**Finding a wanted maximum zone-centre phonon frequency without LO shift among crystals that contain zinc**

Among 10 crystals that contain zinc, we look for a maximum zone-centre phonon frequency without LO shift of 318 cm⁻¹, give or take 30 cm⁻¹. The candidates are calculated one after another using PBEsol in VASP. The table below lists the mean nearest-neighbour distance for every candidate, taken from earlier calculations.

\begin{tabular}{lr}
\hline
candidate & mean nearest-neighbour distance (Å) \\
\hline
ZnTeO4 (F-43m) & 1.83 \\
MgZnSe2 (R-3m) & 2.67 \\
ZnPb3Te2Se2 (R3m) & 2.96 \\
CaZn3O4 (I-42m) & 2.01 \\
Zn2InPN4 (I-4) & 1.82 \\
ZnCd3HgTe5 (Cm) & 2.74 \\
ZnSnO3 (R3c) & 2.01 \\
ZnIn2O4 (spinel) & 2.07 \\
Ca2ZnO3 (P-3m1) & 2.28 \\
CaZnSeS (R3m) & 2.44 \\
\hline
\end{tabular}

Earlier results give us a hint for crystals that contain zinc. Those whose mean nearest-neighbour distance is larger mostly have a maximum zone-centre phonon frequency without LO shift that is lower, so we pick candidates with that in mind.

First up is ZnIn2O4. Its maximum zone-centre phonon frequency without LO shift is 575 cm⁻¹. Since the result is above the target, we pick a crystal with a larger mean nearest-neighbour distance, namely Ca2ZnO3 (2.28 Å). It gives 516 cm⁻¹. That is too high, so the next candidate should have a larger mean nearest-neighbour distance: MgZnSe2, with 2.67 Å. It gives 270 cm⁻¹. Too low. We move to CaZnSeS, whose mean nearest-neighbour distance is smaller at 2.44 Å, and get 303 cm⁻¹. This crystal is the one we were looking for, and the search stops here.